**Finding the strain along [0001] under uniaxial stress that gives Ti2Si3C5 (P3m1) the wanted electronic permittivity**

Goal: find the strain along [0001] under uniaxial stress at which Ti2Si3C5 (P3m1) has an electronic permittivity of 10.364, give or take 0.006. Method: r2SCAN in the unnamed code. All structures come from an earlier relaxation with PBEsol. The settings we could run are -1, -0.5, 0, +0.5 and +1 %. Nothing in between was computed.

Run 1 at 0 % comes out at 10.329.

Below target. To see which way to go, the next run is at +1 %, with 10.395.

The last two runs, joined by a straight line, hit the target at roughly +0.53 %. +0.5 % is the nearest setting I can use, and it gives 10.360.

That is within the tolerance, so the search stops here.

Below is the full list of runs, in the order I made them.

```
strain (%),electronic relative permittivity
0,10.329
1,10.395
0.5,10.360
```